## Determination of the strain along [001] under uniaxial stress at which KCr3O8 (C2/m) attains a specified mean nearest-neighbour distance

The aim is to find the strain along [001] under uniaxial stress at which KCr3O8 (C2/m) has a mean nearest-neighbour distance of 1.7561 Å, to within 0.0005 Å. Calculations were performed with PBEsol using VASP. Results exist for the settings -2, -1, 0, +1 and +2 % only. Intermediate settings were not computed.

A first calculation at 0 % gives 1.7603 Å.

As stretching a crystal usually moves its atoms apart, and the value obtained so far was too high, the search continued with −1 %. The result was 1.7582 Å.

On a straight line through the last two results, the target lies at approximately −2.0 %. At −2 %, the closest available setting, the value is 1.7559 Å.

The result is close enough to 1.7561 Å, so no further runs are needed. The search took three runs.